## Finding a crystal with a chosen density among crystals of two elements

Which of these 13 crystals of two elements has a density of 4.9 g/cm³, within 0.2 g/cm³? We calculate the density for one candidate at a time, using revPBE+D4 in VASP. The mean atomic mass is already known for every candidate. Here it is:

| candidate | structure | mean atomic mass (u) |
|---|---|---|
| FeO | rock salt | 35.9 |
| CdF2 | fluorite | 50.1 |
| TiB2 | P6/mmm | 23.2 |
| BN | zinc blende | 12.4 |
| BaS | rock salt | 84.7 |
| CdSe | rock salt | 95.7 |
| HfB2 | P6/mmm | 66.7 |
| ZrB2 | P6/mmm | 37.6 |
| La2O3 | P6/mmm | 65.2 |
| PbSe | CsCl type | 143.1 |
| CdS | rock salt | 72.2 |
| MoS2 | R3m | 53.4 |
| BeS | zinc blende | 20.5 |

We can use a trend seen in earlier results for crystals of two elements. Those with a higher mean atomic mass mostly have a higher density, which tells us where to look.

1. The first candidate is HfB2, which gives 11.5 g/cm³.
2. To bring the value down, we go to a crystal with a lower mean atomic mass: BN, at 12.4 u. This gives 3.5 g/cm³.
3. A straight line through the last two results puts the target at a mean atomic mass of about 21.9 u. Of the crystals left, TiB2 comes nearest, with 23.2 u, and it gives 4.7 g/cm³.

So the answer is TiB2, with a value of 4.7 g/cm³. That took three runs in all.